Which of the copper-doped crystals has the wanted change in volume per atom

The question is this. Which of 9 copper-doped crystals has a change in volume per atom of −0.557 %, within 0.040 %? The change in volume per atom is calculated for one candidate at a time, with PET-OMat-S+D3(BJ) in UPET.

The table below gives the distance to the site's neighbours of each candidate, taken from earlier calculations.

| candidate | crystal structure | defect | mean distance to neighbours (Å) |
|---|---|---|---|
| ZrPtSi | Pnma | Cu-doped, cell of 24 atoms | 2.45 |
| SiSe2 | Ibam | Cu-doped, cell of 36 atoms | 2.36 |
| ZnCdTe2 | R3m | Cu-doped, −3% biaxial strain in the (0001) plane, cell of 28 atoms | 2.55 |
| MgZn4O5 | I4/mmm | Cu-doped, cell of 50 atoms | 2.15 |
| CaLi3MnN3 | R-3 | Cu-doped, cell of 32 atoms | 2.19 |
| Zn5CdS6 | P3m1 | Cu-doped, cell of 36 atoms | 2.30 |
| ScZnAlO4 | R3m | Cu-doped, cell of 28 atoms | 1.98 |
| Mg2ZnCdO4 | P4mm | Cu-doped, cell of 32 atoms | 2.17 |
| MgZnO2 | P4/mmm | Cu-doped, −1.5% biaxial strain in the (001) plane, cell of 32 atoms | 2.11 |

We draw on earlier results for copper-doped crystals. In these, a larger distance to the site's neighbours usually comes with a smaller change in volume per atom. The search is guided accordingly.

The starting candidate is Cu-doped CaLi3MnN3. The value obtained is 0.019 %. The result lies above the target. We therefore turn to a crystal with a larger distance to the site's neighbours: Cu-doped SiSe2, at 2.36 Å. Its value is −1.131 %. The last two results define a straight line. It reaches the target at a distance to the site's neighbours of about 2.28 Å. Among those left, Cu-doped Zn5CdS6 is closest, at 2.30 Å, and gives −0.566 %. This is the crystal we were looking for.